Search across 10 crystals that contain chlorine. Target band gap: 5.583 eV ± 0.200 eV. Each candidate is run with HSE06@PBE in GPAW 26.7.0. All structures were relaxed with r2SCAN before these calculations. Candidates with their known mean atomic mass:

```json
[
  {"candidate": "KAuCl4", "structure": "P2_1/c", "mean atomic mass (u)": 63},
  {"candidate": "Cs2CdSnBr2Cl4", "structure": "I4/mmm", "mean atomic mass (u)": 80},
  {"candidate": "Rb2Au2I3Cl3", "structure": "P1", "mean atomic mass (u)": 105},
  {"candidate": "LiCl", "structure": "CsCl type", "mean atomic mass (u)": 21},
  {"candidate": "CsGeBr2Cl", "structure": "Cm", "mean atomic mass (u)": 80},
  {"candidate": "ZrBN2Cl", "structure": "I-4m2", "mean atomic mass (u)": 33},
  {"candidate": "Rb2PbCl6", "structure": "Fm-3m", "mean atomic mass (u)": 66},
  {"candidate": "Cs2SnBr3Cl3", "structure": "R3m", "mean atomic mass (u)": 81},
  {"candidate": "Cs2TeCl6", "structure": "Fm-3m", "mean atomic mass (u)": 67},
  {"candidate": "Li6BrClO2", "structure": "P4/mmm", "mean atomic mass (u)": 19}
]
```

For crystals that contain chlorine, a higher mean atomic mass has mostly gone with a smaller band gap in earlier results. That trend steers the selection. The first crystal calculated is ZrBN2Cl, with a band gap of 4.049 eV. This lies below the target. A crystal with a lower mean atomic mass is tried next: Li6BrClO2, at 19 u. The result is 6.210 eV. Line through the last two results: mean atomic mass ≈ 23 u. Nearest candidate left is LiCl at 21 u. It gives 5.678 eV. This crystal is the one the search was looking for.